For Hf2TiIrSi4 (Pm), we search for the strain along [010] under uniaxial stress that yields a mean nearest-neighbour distance of 2.4936 Å within 0.0008 Å, running PBEsol calculations in VASP. Runs are available at -2.25, -1.5, -0.75 and 0 % and at no other settings.

Starting at -0.75 %, we find 2.5000 Å. The search now has a value that is too high. Because stretching a crystal usually moves its atoms apart, it turns to -2.25 %, and this run produces 2.4888 Å.

A straight line through the last two runs reaches the target at about -1.61 %. The nearest available setting is -1.5 %, and it gives 2.4941 Å. With this result inside the tolerance, the search concludes.